Task: find the strain along [100] under uniaxial stress at which YAlO3 (Imma) has a volume per atom of 10.052 Å³ ± 0.006 Å³, using PET-OMAD-S in UPET 0.3.1. Calculations are limited to the settings -2.25, -1.5, -0.75 and 0 %.

Starting point: 0 %, giving 10.093 Å³. The value so far is too high. Since stretching a crystal usually gives it more volume, the next setting is -0.75 %, which gives 10.050 Å³. That meets the target 10.052 Å³ within the tolerance. Search complete after two runs.